The search covers 13 oxygen vacancies in crystals that contain oxygen, with a defect formation energy of 3.75 eV, within 0.10 eV, as the aim. One candidate at a time is calculated with MACE-MPA-0 in MACE.

The maximum shift of a host atom of each candidate, known from earlier calculations, is listed below.

| candidate | crystal structure | defect | max. shift of a host atom (Å) |
|---|---|---|---|
| CsRbOs4O12 | F-43m | O vacancy (site 2 of 2), cell of 35 atoms | 0.394 |
| ScAl3O6 | Cm | O vacancy (next to 1 Al and 2 Sc), cell of 29 atoms | 0.290 |
| Na2NbSbO6 | R3 | O vacancy (3-fold site), cell of 39 atoms | 0.494 |
| SnO2 | Pbcn | O vacancy, cell of 47 atoms | 0.155 |
| Ta3NbO10 | Pm | O vacancy (site 3 of 10), cell of 27 atoms | 0.179 |
| SiO2 | Ima2 | O vacancy (site 2 of 3), cell of 35 atoms | 0.387 |
| MgZnO2 | P3m1 | O vacancy (next to 1 Mg and 3 Zn), −4.5% biaxial strain in the (0001) plane, cell of 35 atoms | 0.300 |
| KIr4O8 | I4/m | O vacancy (site 2 of 2), cell of 25 atoms | 0.459 |
| AlGaIn2O6 | Cm | O vacancy (next to 1 Al and 2 Ga), cell of 29 atoms | 0.281 |
| La4Ti5Te3O24 | P1 | O vacancy (site 22 of 24), cell of 35 atoms | 1.361 |
| GaBiO3 | R3c | O vacancy, cell of 29 atoms | 0.576 |
| LaTaO4 | Cmc2_1 | O vacancy (site 2 of 4), cell of 23 atoms | 0.138 |
| Ba2ZrTiO6 | Fm-3m | O vacancy, cell of 29 atoms | 0.118 |

For oxygen vacancies in crystals that contain oxygen, earlier results show that a larger maximum shift of a host atom mostly goes with a lower defect formation energy, and this guides the choice.

1. The calculation for the O vacancy in Ta3NbO10, taken first, yields 5.42 eV.
2. Too high. Moving to a larger maximum shift of a host atom, the next candidate is the O vacancy in GaBiO3 (0.576 Å), which gives 3.84 eV.

This is the crystal in question, and no further candidates need be examined.